**Finding the biaxial strain in the (10-10) plane that gives BaO (NiAs type) the density we want**

To find the biaxial strain in the (10-10) plane at which the density of BaO (NiAs type) comes to 6.29 g/cm³ (within 0.01 g/cm³), I did a series of PET-MAD-S 1.6 calculations with UPET 0.3.1. Keep in mind that the calculations can only be done at -3, -2, -1 and 0 %.

First I tried -3 % and got 6.38 g/cm³.

With the current value too high, and given that stretching a crystal usually lowers its density, the sensible next step was -1 %. It produced 6.25 g/cm³.

The last two runs, joined by a straight line, point to roughly -1.6 %. I used -2 %, the closest available, and it gave 6.31 g/cm³.

Neither of the adjacent settings -2 % and -1 % gets within the tolerance, although 6.29 g/cm³ lies between what they give. The best of them is -2 %, with 6.31 g/cm³. By linear interpolation the target would be reached at about -1.7 %, which is not one of the available settings.